A target mean nearest-neighbour distance among crystals that contain cadmium

Which of 10 crystals that contain cadmium has a mean nearest-neighbour distance of 2.855 Å, within 0.030 Å? The mean nearest-neighbour distance is calculated for one candidate at a time, with optB88-vdW in CP2K 2026.2.

Each candidate's mean atomic mass is known beforehand, as listed below.

| candidate | structure | mean atomic mass (u) |
|---|---|---|
| Cd4TeSeS2 | P4mm | 90 |
| CaCd | CsCl type | 76 |
| Zn3CdSeS3 | Cm | 60 |
| CdO | zinc blende | 64 |
| CdGe2I6 | P-3m1 | 113 |
| CdGe2Br6 | P-3m1 | 82 |
| CdF2 | fluorite | 50 |
| CdGe2Cl6 | P-3m1 | 52 |
| CdS | P6_3mc | 72 |
| CdHgAsCl | P3m1 | 106 |

Earlier results for crystals that contain cadmium show that those with a higher mean atomic mass mostly have a larger mean nearest-neighbour distance. This trend guided the choice of candidates. First, Zn3CdSeS3 is tried. It gives a mean nearest-neighbour distance of 2.408 Å. This falls short of the target. CdGe2Br6 is chosen next, since its mean atomic mass of 82 u is higher. The result is 2.852 Å. This is the crystal that was looked for. No further crystals were checked.